**Finding the right biaxial strain in the (0001) plane for the density of Al2In3Sb3As2 (R3m)**

Our aim was to tune the biaxial strain in the (0001) plane until the density of Al2In3Sb3As2 (R3m) came within 0.01 g/cm³ of 5.33 g/cm³. All runs were done in UPET 0.3.1 with PET-OMAD-S. The runs were limited to -3, -2, -1 and 0 %, so no other settings were available to us.

At 0 %, the result is 5.11 g/cm³.

Since stretching a crystal usually lowers its density and our value was too low, it made sense to try -1 % next. That run gave 5.19 g/cm³.

Drawing a straight line through the last two results puts the target near -2.7 %, so we ran the closest available setting, -3 %, and got 5.33 g/cm³.

We stopped here, since this result is within the tolerance. In total the search took three runs.